Question: at which shear strain between [110] and [001] does the mean nearest-neighbour distance of MnAl (CsCl type) reach 2.526 Å, within 0.003 Å? We answer it with calculations using PET-OMat-S in UPET 0.3.1. The available settings are 0, +1.5, +3 and +4.5 %. There are no runs at any other setting.

The first calculation, at 0 %, yields 2.543 Å.

We started at one end of the settings and landed too high. So the search continues on the only side left, with +1.5 %, giving 2.525 Å. That meets the target of 2.526 Å within the tolerance, which ends the search.